Problem: which of 10 crystals that contain magnesium has a formation energy of -2.1420 eV/atom, within 0.0800 eV/atom? The formation energy is calculated with MACE-MPA-0 in MACE 0.3.16, one candidate at a time. Known mean nearest-neighbour distances of the candidates, from earlier calculations, are listed below.

| candidate | structure | mean nearest-neighbour distance (Å) |
|---|---|---|
| MgCd3O4 | P3m1 | 2.1338 |
| Mg2ZnO3 | Immm | 2.1244 |
| MgAu2 | cubic Laves | 2.9281 |
| MgHgO2 | P3m1 | 2.0778 |
| Mg3Al2SnO8 | Cm | 1.9419 |
| Mg2ZnCdSe4 | I-42m | 2.5507 |
| Mg2Al3GaO8 | Cm | 1.9200 |
| Mg3AlGaO6 | R3m | 1.9620 |
| MgGaInO4 | R3m | 2.0101 |
| MgPb6Se7 | R-3m | 3.0396 |

Earlier results for crystals that contain magnesium show that those with a larger mean nearest-neighbour distance mostly have a higher formation energy. This guides the choice of the next candidate.

Candidate one, MgCd3O4, has a formation energy of -1.5143 eV/atom.

Too high. Next is Mg2Al3GaO8, chosen for its smaller mean nearest-neighbour distance of 1.9200 Å, and it gives -2.7353 eV/atom.

Drawing a straight line through the last two results gives a mean nearest-neighbour distance of about 2.0239 Å for the target. Next, then, is MgGaInO4 (2.0101 Å), with -2.1533 eV/atom.

Here the crystal meets the target of -2.1420 eV/atom, and no further candidates need checking.